## The strain along [100] under uniaxial stress at which Al3CoCuRu (Amm2) reaches a target maximum atomic spin moment

We look for the strain along [100] under uniaxial stress that brings the maximum atomic spin moment of Al3CoCuRu (Amm2) to 0.489 μB within 0.009 μB, calculating with PBE in GPAW. Within this protocol, a run can be made at each of -2.4, -1.2, 0, +1.2 and +2.4 %, and at no setting outside this list.

At 0 %, the starting point, the calculation gives 0.445 μB. A second run at -1.2 % is needed, as the value is too low and one point alone cannot show which way to go. It yields 0.377 μB. From the last two results a linear estimate of +0.8 % follows. The nearest available setting to this is +1.2 %, which gives 0.489 μB. The result lies close enough to the target of 0.489 μB, and the search stops after three runs.